## Search over strain along [111] under uniaxial stress for a target density of TiCo3 (Cu3Au type)

The strain along [111] under uniaxial stress giving a density of 7.93 g/cm³ ± 0.01 g/cm³ for TiCo3 (Cu3Au type) is sought. Runs are made with CHGNet 0.3.0 in the chgnet package. No settings other than 0, +0.8, +1.6 and +2.4 % can be run.

Starting at +0.8 %, a value of 7.99 g/cm³ is found. The value so far is too high. Since stretching a crystal usually lowers its density, the next setting was taken on the side this indicates: +2.4 %, which gave 7.93 g/cm³. This meets the target of 7.93 g/cm³ within the tolerance. No further runs were made.